This section searches 12 crystals of space group R3m for a maximum zone-centre phonon frequency without LO shift of 303.23 cm⁻¹, with a tolerance of 8.00 cm⁻¹. The calculations use vdW-DF-cx in SIESTA and proceed candidate by candidate. The table below lists the mean nearest-neighbour distance of each candidate, as known from earlier calculations.

| candidate | mean nearest-neighbour distance (Å) |
|---|---|
| MgHgTeSe | 2.666 |
| GaSe | 2.480 |
| MoTeS | 2.536 |
| ZnHgTeSe | 2.573 |
| AlAgPCl | 2.560 |
| AlInAs2 | 2.522 |
| GaIn3Sb2As2 | 2.674 |
| Mg2PCl | 2.497 |
| AlCuNCl | 2.031 |
| MgZnTeSe | 2.538 |
| GaInSbAs | 2.580 |
| Mg2AsBr | 2.594 |

Among crystals of space group R3m, a larger mean nearest-neighbour distance has in earlier results mostly gone together with a lower maximum zone-centre phonon frequency without LO shift. The search draws on this tendency.

Starting with GaIn3Sb2As2, we obtain 216.69 cm⁻¹. The result falls short of the target. We therefore turn to ZnHgTeSe, whose mean nearest-neighbour distance of 2.573 Å is smaller. Its value is 210.01 cm⁻¹. For ZnHgTeSe, the value moved the wrong way. So the mean nearest-neighbour distance does not decide the matter alone. The search proceeds. Since the value is too low, the next candidate should have a smaller mean nearest-neighbour distance. For GaSe (2.480 Å), the result is 304.32 cm⁻¹. This value is close enough to the target of 303.23 cm⁻¹. The search among the crystals ends here.